Target: volume per atom of AlN (zinc blende) equal to 15.8 Å³ ± 0.3 Å³, varying the share of Al replaced by In. Method: revTPSS, run in VASP. Calculations are available only at the following settings: 0, 25, 50, 75 and 100 %.

The search begins at 25 %, where the value obtained is 11.7 Å³. The value falls short of the target, and the direction of the dependence is not yet known. A second run at 0 % gives 10.5 Å³.

The last step went the wrong way, so the next run is at 75 %, on the other side. It gives 14.3 Å³. Since the value approached the target without reaching it, the setting is moved further, to 100 %, giving 15.9 Å³. The deviation from 15.8 Å³ is within the tolerance. The search is complete after four runs.